Aim: find the strain along [001] under uniaxial stress at which AlCuRu (Imma) has a mean nearest-neighbour distance of 2.469 Å (tolerance 0.001 Å). Method: PBEsol, run in GPAW. We are restricted to -0.5, 0, +0.5 and +1 %. Any other setting cannot be run.

First run at 0 %: 2.466 Å. +0.5 % next, because the value is too low and stretching a crystal usually moves its atoms apart. Result: 2.469 Å. That meets the target of 2.469 Å within tolerance. No further runs needed.